Screening crystals that contain zinc for a desired minimum direct gap

Calculations with r2SCAN0 in VASP are made for one candidate after another, to find which of 11 crystals that contain zinc has a minimum direct gap of 4.7 eV within 0.1 eV. Structural relaxation had been carried out earlier with r2SCAN, not with the method of these calculations.

The table below gives the known mean atomic mass of every candidate.

\begin{tabular}{lrr}
\hline
candidate & structure & mean atomic mass (u) \\
\hline
ZnTe & wurtzite & 96.5 \\
V2ZnO6 & C2/m & 29.3 \\
Zn5PbSe3S3 & Cm & 72.3 \\
MgZn2O3 & P3m1 & 33.8 \\
InGaZnO4 & R3m & 44.8 \\
ZnCu2SnSe3S & P1 & 72.5 \\
ZnHg3Se2S2 & P3m1 & 111.2 \\
Zn4Te2SeS & P-42m & 78.5 \\
ZnIn2SnO6 & R3 & 51.0 \\
ZnS & zinc blende & 48.7 \\
Cu2ZnSnSe4 & I-4 & 78.4 \\
\hline
\end{tabular}

Earlier results for crystals that contain zinc show that those with a higher mean atomic mass mostly have a smaller minimum direct gap. This guides the choice of candidates. The first candidate is ZnIn2SnO6, whose minimum direct gap comes out as 4.1 eV. This is too low, so a crystal with a lower mean atomic mass is taken next: InGaZnO4, whose mean atomic mass is 44.8 u. It gives 4.0 eV. The result for InGaZnO4 moved away from the target, contrary to the rule of thumb. The mean atomic mass therefore does not decide the matter alone. The search continues. As the value is below the target, V2ZnO6 is tried next, having a lower mean atomic mass (29.3 u). It yields 4.7 eV. With the target at 4.7 eV, this result is close enough, and the search concludes with this crystal.